Task: among 11 crystals that contain silicon, find one with a band gap of 1.400 eV, within 0.200 eV. Each candidate is calculated separately with PBE0 in VASP. The crystal structures were relaxed beforehand with LDA, a different method from the one used for these values. Known in advance is the mean atomic mass of each candidate, as listed here:

```
candidate          mean atomic mass (u)
Si2Ge (P3m1)                         43
LaY2ScSi4O14 (C2)                    32
ZnSiP2 (I-42d)                       39
Si14SnPb (P-42m)                     45
YScSi2O7 (C2)                        27
Si2GeSn (Pmm2)                       62
ZrSi2O6 (C222)                       27
ZrHfSiO6 (P2)                        44
SiGe3 (P-3m1)                        61
HfSiSnO6 (P2)                        47
TiSi7C8 (P3m1)                       21
```

Among crystals that contain silicon, earlier results show that a higher mean atomic mass mostly goes with a smaller band gap. We use this to choose the next candidate.

First, YScSi2O7 is calculated, giving 7.648 eV.

That is too high, so the next candidate should have a higher mean atomic mass: SiGe3, with 61 u. It gives 1.470 eV.

The search among the candidates therefore ends with this crystal, whose result lies within the tolerance.